Screening crystals that contain nitrogen for a chosen density

With CHGNet 0.3.0+D3(BJ) in the chgnet package, the density of 13 crystals that contain nitrogen is calculated in turn to find one within 0.200 g/cm³ of 3.212 g/cm³. The candidates and their known mean atomic mass are as follows:

<table>
<tr><th>candidate</th><th>structure</th><th>mean atomic mass (u)</th></tr>
<tr><td>AlIn3N4</td><td>R3m</td><td>53</td></tr>
<tr><td>Sc2AlN3</td><td>Immm</td><td>26</td></tr>
<tr><td>YAl2In2N5</td><td>Cm</td><td>44</td></tr>
<tr><td>H4NF</td><td>P6_3mc</td><td>6</td></tr>
<tr><td>ZrNCl</td><td>Pmmn</td><td>47</td></tr>
<tr><td>Mg2CdN2</td><td>P-3m1</td><td>38</td></tr>
<tr><td>MgSiN2</td><td>Pna2_1</td><td>20</td></tr>
<tr><td>InN</td><td>wurtzite</td><td>64</td></tr>
<tr><td>AlGa4InN6</td><td>Cm</td><td>42</td></tr>
<tr><td>Ge3N4</td><td>P6_3/m</td><td>39</td></tr>
<tr><td>YSc3In2N6</td><td>C2/m</td><td>45</td></tr>
<tr><td>Si3N4</td><td>P6_3/m</td><td>20</td></tr>
<tr><td>H4CN2O</td><td>Pnma</td><td>8</td></tr>
</table>

The choice is guided by earlier results for crystals that contain nitrogen: where the mean atomic mass is higher, the density is mostly higher as well.

The first result, for H4NF, is 1.026 g/cm³. That is too low, so a crystal with a higher mean atomic mass comes next: Sc2AlN3, with 26 u. It gives 4.329 g/cm³. This is above the target. A candidate with a lower mean atomic mass should help, and MgSiN2 has one, at 20 u. Its result is 3.163 g/cm³. This crystal is the one looked for, found after three runs.